Which of the films that contain magnesium has the wanted surface energy

We seek, among 11 films that contain magnesium, one with a surface energy of 2.220 J/m² (tolerance 0.080 J/m²). Candidates are calculated one by one with CHGNet 0.3.0 in the chgnet package.

The candidates and their mean nearest-neighbour distances, as found in earlier calculations, are given in the table.

| candidate | crystal structure | film | mean nearest-neighbour distance (Å) |
|---|---|---|---|
| Mg3ZnCd2Te6(010) | Cm | 20.4 Å | 2.7477 |
| MgTa2O6(001) | P4_2/mnm | 4.6 Å | 1.8725 |
| MgCd5SeS5(10-10) | P31m | 12.4 Å | 2.5192 |
| Mg6Te2SeS3(10-10) | P31m | 19.2 Å | 2.5087 |
| MgCdTe2(11-20) | R3m | 7.0 Å | 2.7441 |
| MgZn3O4(010) | Amm2 | 7.9 Å | 1.9198 |
| MgZnSe2(110) | P4/mmm | 8.2 Å | 2.6349 |
| MgTe2(111) | Pa-3 | 4.1 Å | 2.7537 |
| MgV2O6(010) | C2/m | 3.5 Å | 1.7541 |
| Mg4PBr5(10-10) | P-62m | 20.4 Å | 2.5920 |
| Mg3ZnO4(110) | P4/mmm | 8.5 Å | 2.1124 |

For films that contain magnesium, earlier results show the surface energy is mostly lower where the mean nearest-neighbour distance is larger. That points the way.

First, MgZn3O4(010): 2.096 J/m². The result is too low, so a crystal with a smaller mean nearest-neighbour distance comes next: MgTa2O6(001), with a mean nearest-neighbour distance of 1.8725 Å. It gives 2.225 J/m². This crystal therefore meets the requirement, which ends the search.